The target is a band gap of 4.008 eV ± 0.010 eV for KBrO3 (R3m). The thickness of a film with (11-20) faces is varied and each setting is evaluated with PBEsol in SIESTA. Structural relaxation was performed with PBE before the property calculations. Calculations are available only at the following settings: 9.1, 12.1, 15.1 and 18.1 Å.

The first setting, 9.1 Å, yields 4.162 eV.

An extreme setting was tried first. Its result was too high, which leaves only the settings on one side of it. Of these, 15.1 Å is run next and gives 4.009 eV.

This lies within the tolerance, and the search ends.